### Finding a crystal with a chosen elastic constant C44 among crystals that contain thorium

Which of 10 crystals that contain thorium has an elastic constant C44 of 37.6 GPa, within 2.0 GPa? To answer this, candidates are calculated one after another with PBEsol in the unnamed code.

Earlier calculations provide the volume per atom of each candidate, as listed below.

| candidate | volume per atom (Å³) |
|---|---|
| ThAg2 (P6/mmm) | 21.99 |
| ThAs2 (P4/nmm) | 23.30 |
| ThCo2H2 (P6/mmm) | 10.80 |
| ThBi2 (P4/nmm) | 30.97 |
| ThRu2Sn2 (I4/mmm) | 21.10 |
| Th3Pb2 (P4/mbm) | 30.48 |
| Th2AlH4 (I4/mcm) | 13.14 |
| Th5Sn3 (P6_3/mcm) | 29.93 |
| ThB2C (R-3m) | 12.09 |
| ThCu2Ge2 (P4/nmm) | 17.15 |

The next candidate was chosen using a trend from earlier results for crystals that contain thorium: a larger volume per atom mostly goes with a lower elastic constant C44.

1. Starting with Th2AlH4, the calculated elastic constant C44 is 66.8 GPa.
2. This is too high, so a crystal with a larger volume per atom is next: ThAs2, whose volume per atom is 23.30 Å³. It gives 33.0 GPa.
3. A linear estimate from the last two results points to a volume per atom of about 21.92 Å³. The closest remaining candidate is ThAg2, with 21.99 Å³, which gives 35.1 GPa.
4. A straight line through the last two results suggests a volume per atom near 20.43 Å³. Of those remaining, ThRu2Sn2 (21.10 Å³) is closest, and it gives 39.1 GPa.

The search stopped here, since this crystal gives the required value within the tolerance.